## Tuning the lattice parameter a of SrO (rock salt) by share of Sr replaced by Pb

Calculations with r2SCAN in VASP 6.6.1 are used to determine the share of Sr replaced by Pb at which SrO (rock salt) has a lattice parameter a of 5.170 Å, within 0.002 Å. Calculations are available only at 0, 25, 50, 75 and 100 %, so the question can be answered only for these settings.

The first run, at 75 %, gives 5.203 Å. Because the value exceeds the target and one run gives no direction, the next calculation is made at 100 %, with the result 5.218 Å. A straight line through the last two runs reaches the target at about 20 %. The nearest available setting is 25 %, which gives 5.177 Å. Although the last step went the right way, it fell short, so the next run is made further on at 0 %. It yields 5.169 Å. With this value inside the tolerance, no further runs are needed.